The task is to find one of 9 crystals that contain niobium whose formation energy is −1.95 eV/atom, within 0.09 eV/atom. The formation energy is obtained from calculations with PBEsol in VASP, made for a single candidate at a time. The volume per atom of each candidate is already known from earlier calculations and is listed in the following table.

| candidate | structure | volume per atom (Å³) |
|---|---|---|
| Ta3NbO8 | Immm | 11.679 |
| Ta2Nb4Se15 | Cm | 25.946 |
| NbCoSi2 | P4/mmm | 12.904 |
| Hf3Nb2O10 | I4/mmm | 10.364 |
| Li2NbSbO6 | P4/m | 11.216 |
| Li3NbO4 | I-42m | 11.311 |
| TaNbS5 | Pmm2 | 26.774 |
| TaNbAg2O6 | Amm2 | 16.732 |
| TaNbW2S8 | Cmm2 | 19.171 |

Among crystals that contain niobium, a larger volume per atom has mostly gone together with a higher formation energy in earlier results. The search makes use of this tendency.

A first calculation, for Hf3Nb2O10, gives −3.14 eV/atom. Being too low, this points towards a larger volume per atom. The candidate TaNbAg2O6, with a volume per atom of 16.732 Å³, gives −1.89 eV/atom. That agrees with −1.95 eV/atom within the tolerance, so this crystal is the one we were looking for.